Finding the biaxial strain in the (110) plane that gives TaNbC2 (P4/mmm) a target in-plane stress

We look for the biaxial strain in the (110) plane at which TaNbC2 (P4/mmm) has an in-plane stress of -13.92 GPa, within 1.00 GPa, using PBEsol calculations in VASP. Calculations are available only at the following settings: -1.5, -0.75, +0.75 and +1.5 %.

We start at +0.75 % and obtain 5.97 GPa. The value so far is too high. Since more stretching needs more tensile stress, the next run moves to -0.75 %, which gives -6.61 GPa.

A straight line through the last two runs reaches the target at about -1.62 %. The nearest available setting is -1.5 %, which gives -13.90 GPa. The search is complete, since the result now meets the target of -13.92 GPa within the tolerance. It used three runs.

For reference, the runs are repeated below in the sequence in which they were performed.

```
strain (%)  in-plane stress (GPa)
0.75                         5.97
-0.75                       -6.61
-1.5                       -13.90
```